The search covers 12 crystals of three elements. The goal is a formation energy of -0.491 eV/atom, within 0.100 eV/atom. One by one, candidates get a PBE+U calculation in VASP.

One property is known from the start: the mean atomic mass. The table lists it for every candidate.

\begin{tabular}{lrr}
\hline
candidate & structure & mean atomic mass (u) \\
\hline
Na2Fe2F7 & Imm2 & 26.4 \\
Eu2CoC4 & Ibam & 58.7 \\
V6PbO15 & Cm & 34.2 \\
SrCr3O6 & C2/m & 34.0 \\
EuAl4Pd & Pmma & 61.1 \\
Gd3FeCo & C2/m & 117.3 \\
Mn2OF5 & Pc & 27.6 \\
Ni3MoF12 & I4/mmm & 31.3 \\
Cr7SbO12 & Cm & 33.9 \\
Ni2N2O7 & C2/m & 23.4 \\
Ba2V3O9 & P2\_1 & 40.8 \\
Li2Eu2Hg & P4/mbm & 103.7 \\
\hline
\end{tabular}

The choice follows a trend seen in earlier results for crystals of three elements. In these crystals, the formation energy mostly rises with the mean atomic mass. A higher mean atomic mass usually means a higher formation energy.

The first candidate is V6PbO15. Its formation energy comes out at -2.288 eV/atom.

That falls short. Next is Li2Eu2Hg, whose mean atomic mass is higher at 103.7 u. The calculation yields -0.138 eV/atom.

To bring the value down, we need a lower mean atomic mass. EuAl4Pd has 61.1 u and gives -0.486 eV/atom.

This is the crystal the search was looking for.